### Dependence of the volume per atom of Hf4Al6AgAu (C2/m) on biaxial strain in the (001) plane

Question: at which biaxial strain in the (001) plane does the volume per atom of Hf4Al6AgAu (C2/m) reach 17.299 Å³, within 0.050 Å³? The answer is obtained from PBEsol calculations in VASP 6.6.1. Calculations are available only at -2, -1, 0, +1 and +2 %.

Starting at 0 %, the value obtained is 17.058 Å³.
It is known that stretching a crystal usually gives it more volume. As the value so far is too low, the search continued with +2 %. The result was 17.542 Å³.
By a linear estimate from the two latest runs, the target lies at about +1.0 %. The run is made at +1 %, the nearest possible setting, and gives 17.297 Å³.
This satisfies the tolerance for the target value 17.299 Å³, and the search ends after three runs.